**Finding the biaxial strain in the (0001) plane at which ZrCuPb (P6_3/mmc) reaches a target volume per atom**

At what biaxial strain in the (0001) plane is the volume per atom of ZrCuPb (P6_3/mmc) 20.611 Å³, to within 0.040 Å³? We find out with PW91 calculations in SIESTA 5.4.2. Runs are possible only at -1.2, 0, +1.2 and +2.4 %.

A run at 0 % opens the search with 20.045 Å³. Because stretching a crystal usually gives it more volume, a value that is too low calls for a step toward +2.4 %. That run yields 20.593 Å³. This lies within the tolerance, so the search ends after two runs.